### Step by step: screening crystals of space group F-43m for their maximum zone-centre phonon frequency without LO shift

Our question: among 10 crystals of space group F-43m, which one has a maximum zone-centre phonon frequency without LO shift of 186.97 cm⁻¹, to within 6.00 cm⁻¹? Each candidate is calculated separately with PET-OMat-S in UPET 0.3.1.

Before starting, it helps to list what we already know: the mean atomic mass of every candidate.

```
candidate  mean atomic mass (u)
ScHfGaAu                  122.5
AlNiCuAu                   86.5
Mg2CuGe                    46.2
ScAlCdAg                   73.1
ZnNiAuPd                  106.9
YMgInAu                   106.3
Mg2AuGe                    79.6
AlGaRu4O8                  44.9
LiLu4GaS8                  73.8
Mg2AgGe                    57.3
```

When we look at earlier results for crystals of space group F-43m, a higher mean atomic mass tends to go with a lower maximum zone-centre phonon frequency without LO shift. That gives us a sensible way to choose. To begin, we take AlNiCuAu, which gives 259.25 cm⁻¹. Too high. The next candidate should have a higher mean atomic mass, so we take ZnNiAuPd, at 106.9 u, and get 186.54 cm⁻¹. This is within the tolerance of the target, so this crystal is the one we were looking for.